The question is at which biaxial strain in the (100) plane the volume per atom of NaLi3H4 (Pmmm) comes to 9.443 Å³, within 0.030 Å³. The runs use PBE in Quantum ESPRESSO 7.5. The choice of setting is limited to -1.5, -0.75, 0, +0.75 and +1.5 %.

At 0 %, the first run gives 9.681 Å³. Result so far: too high. From physics, stretching a crystal usually gives it more volume. The search therefore continues with -1.5 %, which gives 9.424 Å³. This matches 9.443 Å³ within the tolerance. The search stops after two runs. Interpolating between runs, the setting for exactly 9.443 Å³ is about -1.389 %.